We want the biaxial strain in the (11-20) plane at which GaN (wurtzite) has an in-plane stress of −9.949 GPa, give or take 1.000 GPa, and find it with MACE-MPA-0+D3(BJ) in MACE. Any answer must be taken from the settings that can actually be run, which are -3, -1.5, +1.5 and +3 %.

The search begins with a run at +1.5 %, giving 5.217 GPa. As more stretching needs more tensile stress, and the result so far is too high, −1.5 % is tried next. It yields −5.251 GPa. Drawing a straight line through the last two results puts the target at roughly −2.8 %. We therefore run at −3 %, the closest setting available, and get −10.410 GPa. That is close enough to the target of −9.949 GPa, and the search stops after three runs.